Which of the 12 crystals that contain magnesium has a band gap of 6.0 eV, within 0.1 eV, is found by calculating candidates in turn with HSE06 in VASP. The table gives the formation energy of the candidates, taken from earlier calculations.

| candidate | formation energy (eV/atom) |
|---|---|
| MgBeHg2Te4 (P3m1) | -0.44 |
| MgGeO3 (R-3) | -2.25 |
| CaMg2S3 (P-3m1) | -1.78 |
| MgP4 (P2_1/c) | -0.38 |
| MgZrInIr (F-43m) | -0.64 |
| Mg2AlAgS4 (I-42m) | -1.23 |
| Ca2Mg4Se3S3 (P2/m) | -1.70 |
| CaMg2AsP (P3m1) | -1.07 |
| YMgNO (P4/mmm) | -2.21 |
| MgInAgSe3 (Cm) | -0.83 |
| MgZn2CdS4 (I-42m) | -1.03 |
| MgZnS2 (P3m1) | -1.23 |

Among crystals that contain magnesium, a higher formation energy has mostly gone with a smaller band gap in earlier results. The search uses this as a guide.

MgP4 is calculated first and gives 1.2 eV. The last result is too low, so the next candidate has a lower formation energy: YMgNO, with -2.21 eV/atom. It gives 2.2 eV. Too low, so a lower formation energy is chosen: MgGeO3, at -2.25 eV/atom. Result: 6.0 eV. The result is within the tolerance, so this is the crystal that was looked for.